### Tuning the volume per atom of Mg3ZnO4 (P4/mmm) through the strain along [001] under uniaxial stress

The question for Mg3ZnO4 (P4/mmm) is this: at which strain along [001] under uniaxial stress does its volume per atom come to 9.41 Å³, within 0.01 Å³? Calculations with PBEsol in GPAW will tell us. We should keep in mind that runs are possible only at -4.5, -3, -1.5 and 0 %.

The search opens with a run at 0 %, which gives 9.47 Å³. So far the result is too high. Physics tells us that stretching a crystal usually gives it more volume, and following that hint we move to -3 %, where the value comes out at 9.35 Å³. The straight line through the two most recent runs crosses the target at about -1.5 %. Taking the closest available setting, -1.5 %, we find 9.41 Å³. This meets the target of 9.41 Å³ within the tolerance, which brings the search to an end.